Screening crystals that contain iron for a chosen net spin moment per atom

Among 12 crystals that contain iron, we are looking for one with a net spin moment per atom of 0.95 μB, within 0.07 μB. We compute the net spin moment per atom for one crystal after another, using PBEsol in GPAW.

Here is the density of states near the Fermi level for each candidate, known from earlier calculations:

\begin{tabular}{lrr}
\hline
candidate & structure & DOS within 0.2 eV of the Fermi level (states/eV per atom) \\
\hline
Fe6CoNi2Pd & P4mm & 0.94 \\
Fe3Co7 & Amm2 & 1.31 \\
CrFeIr4Ge2 & R-3m & 0.89 \\
LuFe2B2C & I4/mmm & 0.45 \\
SrCaNbFeO6 & F-43m & 0.37 \\
Fe3CoNi3 & Cm & 1.00 \\
Fe2Pt & R32 & 1.05 \\
CrFeSb2 & P-3m1 & 0.79 \\
FeNiPdPt & P2/m & 1.07 \\
RbFeS2 & C2/c & 0.72 \\
Mn2Fe2Ni3Pd & P4mm & 0.82 \\
TaFePb2O6 & P4/mmm & 0.30 \\
\hline
\end{tabular}

Among crystals that contain iron, earlier results show that a higher density of states near the Fermi level mostly comes with a larger net spin moment per atom. This guides which candidate we try next. Our first choice is CrFeSb2, and we get 0.63 μB. As the result falls short of the target, Fe6CoNi2Pd, with a higher density of states near the Fermi level of 0.94 states/eV per atom, is calculated next and gives 1.89 μB. A straight line through the last two results puts the target at a density of states near the Fermi level of about 0.83 states/eV per atom. Of the crystals left, Mn2Fe2Ni3Pd comes closest with 0.82 states/eV per atom, and it gives 1.85 μB. One thing to write down before we move on: this search finished without a hit. The rule we searched by and the numbers so far both point to a density of states near the Fermi level between 0.79 states/eV per atom and 0.82 states/eV per atom, yet none of the candidates left untried has one in that range. Of everything we ran, CrFeSb2 came closest, at 0.63 μB.